At what share of Se replaced by Te would the band gap of Ga2SeS (single layer) reach 2.5 eV, within 0.1 eV? Calculations with r2SCAN in GPAW were used to find out. Only a fixed set of settings was available for the simulations: 0, 33.3, 66.7 and 100 %.

The search began at 66.7 %, which gave 1.9 eV. Too low, and with only one point the direction was unknown. A second run at 100 % gave 1.4 eV. According to a linear estimate from the last two points, the target lay at about 27 %. The run at 33.3 %, the nearest setting, gave 2.5 eV. The value was within the tolerance of the target, which ended the search after three runs.